At which biaxial strain in the (0001) plane does the density of MoSe2 (P6_3/mmc) reach 6.81 g/cm³, within 0.03 g/cm³? This section answers the question with PBE+D3(BJ) calculations in VASP 6.6.1. The set of allowed settings is limited to -1.5, 0, +1.5 and +3 %.

The first run, at -1.5 %, gives 7.29 g/cm³. To correct a value that is too high, we use the fact that stretching a crystal usually lowers its density. This leads to +1.5 %, and the run gives 6.95 g/cm³.

From the last two runs, a linear estimate gives about +2.7 %. The run at +3 %, the nearest setting available, yields 6.79 g/cm³. This meets the tolerance, and the search finishes.